Which of the crystals of space group R3m has the wanted basal-plane lattice thermal conductivity at 300 K

Which of 9 crystals of space group R3m gives a basal-plane lattice thermal conductivity at 300 K of 16 W/(m K)? We accept results within 1 W/(m K). Calculations use PET-OMAD-S+D3(BJ) in UPET, one candidate at a time. We already have transverse speeds of sound for all candidates from earlier calculations. They are listed below.

```json
[
  {"candidate": "ScAl2GaN4", "transverse speed of sound (km/s)": 5.710},
  {"candidate": "AlInO3", "transverse speed of sound (km/s)": 3.873},
  {"candidate": "Sc2AlIn2N5", "transverse speed of sound (km/s)": 4.314},
  {"candidate": "Mg2Cd2TeS3", "transverse speed of sound (km/s)": 1.901},
  {"candidate": "Cd5Te2Se2S", "transverse speed of sound (km/s)": 1.519},
  {"candidate": "Sc2GaIn2N5", "transverse speed of sound (km/s)": 3.854},
  {"candidate": "Y2ScGaN4", "transverse speed of sound (km/s)": 3.830},
  {"candidate": "Zn5Te2Se2S", "transverse speed of sound (km/s)": 2.172},
  {"candidate": "YSc2In2N5", "transverse speed of sound (km/s)": 4.109}
]
```

Among crystals of space group R3m, a higher transverse speed of sound mostly goes with a higher basal-plane lattice thermal conductivity at 300 K. This comes from earlier results. It helps us pick the next candidate.

The search begins with Zn5Te2Se2S, which gives 10 W/(m K). This is too low. So we pick a crystal with a higher transverse speed of sound: Y2ScGaN4, at 3.830 km/s. It gives 7 W/(m K). The result for Y2ScGaN4 does not follow the trend. The transverse speed of sound is not the only thing that counts. Since the value is too low, we look for a higher transverse speed of sound. ScAl2GaN4 has 5.710 km/s. It gives 16 W/(m K). This crystal meets the target of 16 W/(m K) within the tolerance. We stop here, after three runs.